### Selection from crystals that contain phosphorus for a given minimum direct gap

Which of 11 crystals that contain phosphorus has a minimum direct gap of 0.4 eV, within 0.1 eV? Minimum direct gap is calculated one candidate at a time with LDA in Quantum ESPRESSO 7.5. Relaxation of the structures was done earlier, with r2SCAN. Known mean atomic mass of the candidates:

\begin{tabular}{lr}
\hline
candidate & mean atomic mass (u) \\
\hline
B3P2N (Cmc2\_1) & 18.1 \\
Ga5As4P (Imm2) & 67.9 \\
Ga2In3P5 (C2) & 63.9 \\
In6AsP5 (Cm) & 76.6 \\
Al7As6P (R3m) & 47.8 \\
Al3As2P (Imm2) & 43.6 \\
CdSiP2 (I-42d) & 50.6 \\
Al4As3P (R3m) & 45.5 \\
AlPO4 (I-4) & 20.3 \\
Y2CdP2Br2 (R3m) & 73.1 \\
AlGa5As2P4 (Cm) & 54.1 \\
\hline
\end{tabular}

In earlier results for crystals that contain phosphorus, the minimum direct gap is mostly smaller when the mean atomic mass is higher. This is used to pick candidates.

1. First candidate: Al7As6P, minimum direct gap 1.8 eV.
2. This is too high, so a crystal with a higher mean atomic mass is taken next: Ga2In3P5, whose mean atomic mass is 63.9 u. It gives 0.8 eV.
3. The last two results, joined by a straight line, reach the target at a mean atomic mass of approximately 70.3 u. The next candidate is therefore Ga5As4P (67.9 u), giving 0.5 eV.

0.5 eV for Ga5As4P meets the target of 0.4 eV, after three runs.